Out of 10 crystals of space group Pmm2, we want the one with a Young's modulus of 117.8 GPa, within 3.0 GPa. Calculations use PBE in VASP and treat one candidate at a time. Before starting, it helps to collect what earlier calculations tell us about the mean nearest-neighbour distance of each candidate:

```
candidate    mean nearest-neighbour distance (Å)
GaInAsP                                    2.486
Al3InSbAsP2                                2.475
AlGaSbP                                    2.491
MgCdPCl                                    2.496
CaCdPCl                                    2.628
TaNb3N4                                    2.209
AlBSbAs                                    2.311
ScCuTeO                                    2.207
SrCdPCl                                    2.698
Al3BSb2As2                                 2.461
```

In earlier work on crystals of space group Pmm2, crystals with a larger mean nearest-neighbour distance mostly had a lower Young's modulus. We rely on this trend, within crystals of space group Pmm2, to pick the next candidate.

Our first candidate, MgCdPCl, gives 34.3 GPa. With the value too low, the next choice is Al3BSb2As2, which has a smaller mean nearest-neighbour distance of 2.461 Å and gives 92.3 GPa. As the value falls short of the target, the next candidate is chosen with a smaller mean nearest-neighbour distance. This is AlBSbAs (2.311 Å), which yields 118.5 GPa. That makes it the crystal we set out to find.